Matching a required volume per atom of KGdIr2Se6 (P4/mmm) through the biaxial strain in the (001) plane

Using PBE in the unnamed code, we searched for the biaxial strain in the (001) plane at which the volume per atom of KGdIr2Se6 (P4/mmm) came to 24.39 Å³, within 0.06 Å³. Calculations could be done only for the settings -1.2, 0, +1.2 and +2.4 %, and no values between or beyond these were available.

At +2.4 %, the first calculation gave 24.56 Å³. At this point the value was too high. From physics, stretching a crystal usually gives it more volume. Following this, +1.2 % was run next and gave 24.25 Å³. In the end no available setting worked. The target, 24.39 Å³, was between the values from +1.2 % and +2.4 %, and both missed the tolerance. The best of these was +1.2 % at 24.25 Å³. A linear fit between the two results suggested about +1.7 %.